Which of 16 crystals of space group R3 has a band gap of 2.26 eV, within 0.10 eV? We calculate the band gap for one candidate at a time, using PBEsol in ABINIT. Below is the volume per atom of each candidate. These numbers are from earlier calculations.

```
candidate   volume per atom (Å³)
Lu2InSbO6                   13.6
Hf2ZnCdO6                   12.1
Mg2GeSnO6                   10.4
Sc2GaInO6                   11.3
ZnCdSiGeO6                  10.2
Li2GeTeO6                   10.5
LuAl2GaO6                    9.9
ScAl3O6                      9.2
Al3GaO6                      8.8
Au6AsPS6                    20.5
Mg2TiGeO6                    9.9
LuYScAlO6                   11.7
Li2HfTeO6                   10.6
MgCdGeSnO6                  11.0
Mg2SiSnO6                   10.0
Na2NbBiO6                   12.5
```

I used a trend from earlier results for crystals of space group R3. In these, a larger volume per atom mostly comes with a smaller band gap. The search begins with Mg2TiGeO6. Its band gap is 3.14 eV. Since the result is too high, we look for a larger volume per atom. Hf2ZnCdO6 has 12.1 Å³. Its result is 3.40 eV. Hf2ZnCdO6 did not behave as expected. Its result is further from the target. This shows that volume per atom is not the only factor. We keep searching. Since the result is too high, we look for a larger volume per atom. Lu2InSbO6 has 13.6 Å³. Its result is 2.22 eV. It meets the target within the tolerance. The search needed three runs to find this crystal.